Question: at which biaxial strain in the (001) plane does the mean nearest-neighbour distance of Cs2SnI6 (Fm-3m) reach 3.133 Å, within 0.002 Å? The answer is obtained from PET-MAD-S 1.6+D3(BJ) calculations in UPET. Calculations are available only at -3, -2, -1 and 0 %.

At 0 %, the calculation yields 3.144 Å. The result is too high. The next setting, -2 %, was taken on the side indicated by the fact that stretching a crystal usually moves its atoms apart. It gave 3.120 Å. By a linear estimate from the two latest runs, the target lies at about -0.9 %. The run is made at -1 %, the nearest possible setting, and gives 3.133 Å. This meets the target within the tolerance. No further runs were made.

The table below gives every run in chronological order.

```
strain (%)  mean nearest-neighbour distance (Å)
0                                         3.144
-2                                        3.120
-1                                        3.133
```